Among 10 films that contain iron, the target is a maximum atomic spin moment of 2.104 μB to within 0.030 μB. Calculations use PBE in FLEUR and treat one candidate at a time. The structures had been relaxed with LDA before these calculations. Earlier calculations give the density of states near the Fermi level of each candidate, listed below.

| candidate | crystal structure | film | DOS within 0.2 eV of the Fermi level (states/eV per atom) |
|---|---|---|---|
| FeNi(0001) | – | 8 Å, Fe at the surface | 1.099 |
| Fe4Ni3Ru2(10-10) | – | 10 Å, Ru at the surface | 1.409 |
| Al2Fe4Ni3(10-10) | – | 10 Å, Al at the surface | 0.959 |
| FeNi2Pt(110) | Pmmm | 8.3 Å | 1.066 |
| Fe2Co3Pt(110) | – | 12 Å, Pt at the surface | 0.790 |
| Fe2CoNi(110) | P4/mmm | 8.1 Å | 0.800 |
| FeCo(110) | – | 12 Å, Fe at the surface | 0.654 |
| FeCoNi(100) | – | 12 Å, Co at the surface | 1.198 |
| Fe2Ni(10-10) | – | 10 Å, Fe at the surface | 1.152 |
| Fe2CoNi2Pt(100) | – | 12 Å, Pt at the surface | 1.056 |

Among films that contain iron, a higher density of states near the Fermi level has mostly gone with a smaller maximum atomic spin moment in earlier results, and the search uses this as a guide.

The search begins with Al2Fe4Ni3(10-10), which gives 2.190 μB. Too high. Next is Fe2CoNi2Pt(100), whose density of states near the Fermi level is higher at 1.056 states/eV per atom. Result: 2.367 μB. The result for Fe2CoNi2Pt(100) moved away from the target, against the rule of thumb, so the density of states near the Fermi level is not all that counts. The search continues. Since the value is above the target, the next candidate has a higher density of states near the Fermi level: FeCoNi(100) at 1.198 states/eV per atom, giving 2.111 μB. This crystal meets the target of 2.104 μB, and the search stops here.